Choosing the biaxial strain in the (100) plane that gives Lu2Si2O7 (C2/m) a wanted density

Here the task is to find which biaxial strain in the (100) plane gives Lu2Si2O7 (C2/m) a density of 6.41 g/cm³, within 0.02 g/cm³, and PBEsol+D3(BJ) calculations in SIESTA 5.4.2 do the work. Keep in mind, though, that runs are possible at -3, -1.5, 0, +1.5 and +3 % and nowhere in between.

Beginning at -1.5 %, the result is 6.46 g/cm³. What we have so far is too high. Physics helps here: stretching a crystal usually lowers its density. Following that, the next setting is 0 %, and it gives 6.35 g/cm³. The target of 6.41 g/cm³ lies between the results for the neighbouring settings -1.5 % and 0 %, and since there is nothing available between them and neither result is within the tolerance, no setting meets the target. The closest is -1.5 %, with 6.46 g/cm³. A straight line between the two would hit the target at about -0.8 %.